Among 13 crystals of space group Pm-3, I looked for one with a minimum optical phonon frequency of 86 cm⁻¹, within 4 cm⁻¹, calculating the minimum optical phonon frequency with SevenNet-l3i5 in SevenNet 0.13.0 for one candidate at a time. Earlier calculations provide the mean nearest-neighbour distance for all of the candidates, which I list here.

```
candidate  mean nearest-neighbour distance (Å)
Ta6InSn                                   2.73
V6NiSi                                    2.39
V6FePt                                    2.40
FeNiW6                                    2.54
V6NiSn                                    2.36
Ta6AlSi                                   2.65
NaScPd6O8                                 2.11
V6AlP                                     2.39
Ta6FeNi                                   2.62
V6FePd                                    2.37
V6AlAs                                    2.46
Ta6AuPd                                   2.68
V6AlIn                                    2.41
```

The search was guided by a trend seen in earlier results for crystals of space group Pm-3, namely that a larger mean nearest-neighbour distance mostly comes with a lower minimum optical phonon frequency.

1. The first calculation, for V6AlP, gave 158 cm⁻¹.
2. To bring the value down, the next crystal needed a larger mean nearest-neighbour distance. I took Ta6AlSi, with 2.65 Å, and the result was 79 cm⁻¹.
3. On a straight line through the two latest results, the target corresponds to a mean nearest-neighbour distance of about 2.63 Å. Among the remaining crystals, Ta6FeNi is closest at 2.62 Å. It gave 85 cm⁻¹.

That result identifies the crystal I was looking for, and no further candidates were examined.